**Selenium vacancies in crystals that contain sulfur: search by defect formation energy**

Which of the 10 selenium vacancies in crystals that contain sulfur has a defect formation energy of 3.124 eV, to within 0.070 eV? Calculations with r2SCAN+D3(BJ) in VASP 6.6.1 answer this, taking one candidate at a time.

Known maximum shift of a host atom of the candidates (earlier calculations):

\begin{tabular}{lrrr}
\hline
candidate & crystal structure & defect & max. shift of a host atom (Å) \\
\hline
Mo4Se7S & P3m1 & Se vacancy (site 1 of 7), cell of 35 atoms & 0.1 \\
WMoSe3S & P3m1 & Se vacancy (site 2 of 3), cell of 23 atoms & 0.1 \\
W2Mo2Se7S & Pm & Se vacancy (site 4 of 7), cell of 23 atoms & 0.1 \\
HfTiSe2S2 & P2/m & Se vacancy, cell of 23 atoms & 0.4 \\
TaWSe2S2 & P-6m2 & Se vacancy, cell of 23 atoms & 0.1 \\
In4Se3S & P3m1 & Se vacancy (site 3 of 3), cell of 31 atoms & 0.3 \\
TaWSeS3 & P3m1 & Se vacancy, cell of 23 atoms & 0.1 \\
W3MoSe5S3 & P3m1 & Se vacancy (site 5 of 5), cell of 35 atoms & 0.1 \\
Sn2SeS3 & P3m1 & Se vacancy, cell of 23 atoms & 0.6 \\
GeSnSe2S2 & C2/m & Se vacancy, cell of 35 atoms & 0.3 \\
\hline
\end{tabular}

Rule from earlier results, limited to selenium vacancies in crystals that contain sulfur: a larger maximum shift of a host atom mostly goes with a lower defect formation energy. This rule guides the choice.

The Se vacancy in In4Se3S is calculated first. Its defect formation energy is 2.630 eV. Too low. Next: the Se vacancy in Mo4Se7S, with a smaller maximum shift of a host atom (0.1 Å). Result: 3.118 eV. This is the crystal sought. The search is complete after two runs.